Electron affinity screening of films that contain hydrogen against a target value

Which of 15 films that contain hydrogen has an electron affinity of 0.941 eV, within 0.100 eV? To answer this, candidates are calculated one after another using r2SCAN in the unnamed plane-wave code.

The candidates and their band gap, as obtained in earlier calculations, are tabulated below.

```
candidate        crystal structure                              film  band gap (eV)
Li2HCl(10-10)                 R-3m                             6.7 Å           3.73
LiH(110)                 rock salt                            11.4 Å           3.69
RbGaSbH(11-20)                P3m1                            10.9 Å           1.69
Cd3H2F4(111)                     –            10 Å, H at the surface           2.73
Li4HN(001)                  I4_1/a                             9.8 Å           1.23
Si3SnH(100)                      –  13 Å, H-capped, H at the surface           1.08
NaH(110)                 rock salt                            10.2 Å           3.47
Sr10H2N5F3(001)                  –            13 Å, H at the surface           1.47
SrCdSnH2(11-20)               P3m1                             7.1 Å           0.89
LaHS(100)                   P4/nmm                             4.1 Å           2.88
Li2HIO(001)                   Pnma                             6.5 Å           4.52
InHO2(100)                  Pmn2_1                            11.7 Å           2.16
Rb3B3H8Cl4(001)                  –           10 Å, Cl at the surface           1.68
RbBH4(001)                       –            10 Å, H at the surface           6.38
Cs2PtH3F3(110)                Fmm2                             9.3 Å           2.98
```

In earlier work on films that contain hydrogen, those with a larger band gap were mostly found to have a smaller electron affinity. Candidates are picked with this in mind. First to be calculated is RbGaSbH(11-20), with an electron affinity of 2.462 eV. Since the result is above the target, LiH(110) is chosen next for its larger band gap of 3.69 eV. Its result is 0.909 eV. That matches the target of 0.941 eV to within tolerance, so this crystal is the one sought, found after two runs.